Goal: find the pressure at which CaGa2P2 (P6_3/mmc) has a lattice parameter c of 16.444 Å (±0.010 Å). All runs used PBE in VASP. Runs are only available at 0, 1, 2 and 3 GPa.

Starting at 2 GPa: 16.355 Å. So far the result is too low. Because pressure usually shortens the lattice parameters, the setting moves to 0 GPa, which gives 16.533 Å. The last two runs, joined by a straight line, put the target near 1.0 GPa. The closest available, 1 GPa, gives 16.441 Å. That is within the tolerance, so the search stops here.

Every run above is in the table below, in the order it was made.

```
pressure (GPa)   c (Å)
2               16.355
0               16.533
1               16.441
```